At which biaxial strain in the (110) plane does the density of In2AsP (P-4m2) come to 5.16 g/cm³, within 0.01 g/cm³? Calculations with PBEsol, run in VASP 6.6.1, are used to answer this. Only the settings -0.8, 0, +0.8 and +1.6 % can be used for runs.

The search begins at 0 %, which gives 5.20 g/cm³.

So far the result is too high. It is known that stretching a crystal usually lowers its density. The next setting was therefore +0.8 %, which gave 5.17 g/cm³. The target of 5.16 g/cm³ is met within the tolerance. The search is complete after two runs.